We search 11 crystals of two elements for one with a minimum direct gap of 3.6 eV, within 0.1 eV. Each candidate is calculated separately with RPBE in PySCF 2.15.1. The relaxed structures come from PBEsol.

The table lists the known mean atomic mass of every candidate.

```
candidate,structure,mean atomic mass (u)
CO2,P6_322,14.7
CaS,rock salt,36.1
Lu2O3,P-3m1,79.6
WS3,P4/mbm,70.0
Ga2O3,P-3m1,37.5
Si3N4,P6_3/m,20.0
SnC,wurtzite,65.4
K2Te,antifluorite,68.6
La2O3,P-3m1,65.2
CdSe,zinc blende,95.7
TlCl,CsCl type,119.9
```

Earlier results for crystals of two elements show that a higher mean atomic mass mostly goes with a smaller minimum direct gap. This guides the choice.

For SnC, the first candidate, the minimum direct gap is 1.8 eV. This is too low, so we pick a crystal with a lower mean atomic mass: Ga2O3, at 37.5 u. It gives 2.5 eV. That falls short. A lower mean atomic mass should help, so we take CO2 with 14.7 u. It yields 6.1 eV. From the last two results, a straight line gives about 30.5 u for the mean atomic mass. We take CaS (36.1 u) and get 3.6 eV. This is the crystal we wanted. We stop here.